Here the question is which of 10 films with (110) faces gives an electron affinity of 3.562 eV. A deviation of 0.100 eV is allowed. The electron affinity is calculated candidate by candidate, using HSE06@PBE in GPAW. Before these calculations, the structures were relaxed. The method for that step was PBEsol.

The table below shows the band gap for each candidate. These values come from earlier calculations.

| candidate | crystal structure | film | band gap (eV) |
|---|---|---|---|
| AlN(110) | zinc blende | 6.2 Å | 3.73 |
| Al3P2N(110) | – | 12 Å, N at the surface | 1.32 |
| KNaSe(110) | half-Heusler | 10.3 Å | 2.73 |
| GaAlP2(110) | Pmc2_1 | 10.0 Å | 2.32 |
| BAs(110) | zinc blende | 21.9 Å | 1.01 |
| HfC(110) | zinc blende | 7.1 Å | 1.03 |
| ZnSnP2(110) | I-42d | 8.0 Å | 1.32 |
| MgS(110) | rock salt | 7.3 Å | 2.85 |
| GaAs(110) | zinc blende | 18.1 Å | 1.44 |
| SrF2(110) | fluorite | 10.2 Å | 7.47 |

Among films with (110) faces, a larger band gap mostly goes with a smaller electron affinity. Earlier results show this. We use it to pick the next candidate.

The first calculation is for ZnSnP2(110). It gives an electron affinity of 4.278 eV. That is too high. So the next crystal should have a larger band gap. The choice is KNaSe(110), with a band gap of 2.73 eV. It gives 1.750 eV. A straight line through the last two results puts the target at a band gap of about 1.72 eV. Among the crystals left, GaAs(110) comes nearest, at 1.44 eV. It gives 3.800 eV. Too high. The next candidate needs a larger band gap. That is GaAlP2(110), at 2.32 eV. Its result is 3.611 eV. The value lies within the tolerance. The crystal we wanted has been found.